The task is to locate the biaxial strain in the (001) plane at which HfSi (Pnma) reaches a density of 10.121 g/cm³, with a tolerance of 0.010 g/cm³. Calculations were done with PBEsol in GPAW. Runs are available only at 0, +0.5, +1 and +1.5 %.

The first run, at 0 %, gives 10.223 g/cm³. The value so far is too high. Since stretching a crystal usually lowers its density, the next run moves to +1 %, which gives 10.074 g/cm³. A straight line through the last two runs reaches the target at about +0.68 %. The nearest available setting is +0.5 %, which gives 10.148 g/cm³. Since the results for +0.5 % and +1 % enclose the target of 10.121 g/cm³ and both lie outside the tolerance, no available setting works. Of the two, +0.5 % is closer, giving 10.148 g/cm³. A straight line between them meets the target near +0.68 %.